This section searches 10 crystals that contain germanium for a band gap of 2.994 eV ± 0.100 eV. Calculations use LDA in VASP, one candidate at a time. Crystal structures were relaxed with r2SCAN before these calculations. Known values of mean atomic mass for all candidates:

| candidate | mean atomic mass (u) |
|---|---|
| Ta6SiGe (Pm-3) | 148.3 |
| GeSn2Pb3 (Imm2) | 155.3 |
| CaGeO3 (R-3) | 32.1 |
| ZnGeO3 (R-3) | 37.2 |
| Si5Ge3 (Cmm2) | 44.8 |
| TaVMo8Si3Ge3 (C2) | 81.4 |
| Pd8SiGe3 (P-6m2) | 91.4 |
| CsNaGe2Br6 (Pm) | 78.1 |
| GeO2 (P6_3/mmc) | 34.9 |
| Mg2GeSnP4 (I-4) | 45.5 |

Earlier results for crystals that contain germanium show that those with a higher mean atomic mass mostly have a smaller band gap. This guides the choice of candidates.

Candidate 1: Si5Ge3, result 0.322 eV. Below target. A candidate with a lower mean atomic mass is taken: CaGeO3, mean atomic mass = 32.1 u, giving 3.949 eV. Fitting a straight line to the last two points gives a mean atomic mass of about 35.4 u. GeO2, at 34.9 u, is the nearest match left. It yields 2.958 eV. This crystal fits the search, which ends after three runs.